# Finding the biaxial strain in the (0001) plane that gives BaSr3F8 (R-3m) a desired strain normal to the plane

The question addressed here is at which biaxial strain in the (0001) plane the strain normal to the plane of BaSr3F8 (R-3m) reaches 0.9 %, within 0.1 %, and it is answered by PBEsol calculations in VASP. Calculations are available only at -1, -0.5, +0.5 and +1 %, so the answer can be given only in terms of these settings.

At +1 %, the initial run produces −0.9 %. The value obtained so far is too low, and since a crystal that is stretched in a plane usually gets thinner across it, the next run was placed at −0.5 %, which gave 0.5 %.

Drawing a straight line through the two most recent runs places the target at roughly −0.93 %, so the next run is made at the nearest available setting, −1 %, and gives 0.9 %. Since this agrees with the target of 0.9 % within the tolerance, no further runs are needed.